The goal here is to find the biaxial strain in the (0001) plane at which LiI (wurtzite) has a minimum direct gap of 6.300 eV, within 0.020 eV. We answer this with G0W0@PBE, using VASP. The crystal structures were relaxed beforehand with PBE, a different method from the one used for these calculations. Calculations are available at -1.2, 0, +1.2 and +2.4 % and at no other settings.

At 0 %, the first run gives a value of 6.430 eV.

This is too high, and a single run does not show which way to go. So a second run is made at −1.2 %. It gives 6.462 eV.

That step moved away from the target. We therefore go to the other side, to +1.2 %, which gives 6.347 eV.

A linear estimate from the last two runs puts the target near +2.2 %. The nearest setting we can use is +2.4 %. It gives 6.269 eV.

Here the search stops without success. The results for the neighbouring settings +1.2 % and +2.4 % fall on opposite sides of 6.300 eV, and both miss the tolerance. The closer one is +2.4 %, at 6.269 eV. A straight-line estimate between them gives about +1.9 %.